## Which of the crystals of space group I4/mcm has the required band gap

We look among 15 crystals of space group I4/mcm for one with a band gap of 3.1 eV, to within 0.2 eV. Each candidate is calculated separately with PBE0@PBE in GPAW. Before these calculations, all structures had been relaxed with PBEsol. We already have the mean atomic mass for all candidates, as listed here.

| candidate | mean atomic mass (u) |
|---|---|
| SrSnO3 | 51 |
| RbPb2I5 | 142 |
| LuAlO3 | 50 |
| YAlO3 | 33 |
| CsPbBr3 | 116 |
| KInTe2 | 102 |
| LaAlO3 | 43 |
| AlTlSe2 | 97 |
| ZrPb3O5 | 88 |
| SrHfO3 | 63 |
| BaPbO3 | 79 |
| RbInTe2 | 114 |
| SrZrO3 | 45 |
| BaZrO3 | 55 |
| NaPdPSe4 | 68 |

For crystals of space group I4/mcm, previous results indicate that the band gap mostly falls as the mean atomic mass rises: a higher mean atomic mass tends to mean a smaller band gap. The choice of candidate follows this trend.

Run 1: KInTe2, giving 2.3 eV.

To bring the value up toward the target, we try a lower mean atomic mass. ZrPb3O5, at 88 u, gives 3.2 eV.

This crystal falls within the tolerance of the target, so the search ends with it.